Let us find the share of Sb replaced by Bi at which Sb2S3 (single layer) reaches a maximum zone-centre vibration frequency of 290.1 cm⁻¹, to within 3.0 cm⁻¹. We try settings one at a time, calculating each with the unnamed code at the PBE level. Only the settings 0, 25, 50, 75 and 100 % are open to us, so we work with these.

The first run, at 75 %, gives 300.7 cm⁻¹. Since the result is too high and one point says nothing about the trend, we also try 50 %. This gives 317.6 cm⁻¹. The last two runs define a straight line that meets the target at around 91 %. At 100 %, the closest setting, we get 291.9 cm⁻¹. This is within the tolerance, so the search ends here.